Using VASP 6.6.1 with PW91, we search for the biaxial strain in the (001) plane that brings the mean nearest-neighbour distance of CsMn2P2 (I4/mmm) to 2.538 Å within 0.001 Å. Calculations are available only at -1.6, -0.8, 0, +0.8 and +1.6 %.

At 0 %, the result is 2.547 Å.
Because stretching a crystal usually moves its atoms apart, a value that is too high points to −0.8 %. It gives 2.542 Å.
Linear estimation puts the target at about −1.44 %. The nearest setting available is −1.6 %, giving 2.538 Å.
This meets the target of 2.538 Å within tolerance, ending the search after three runs.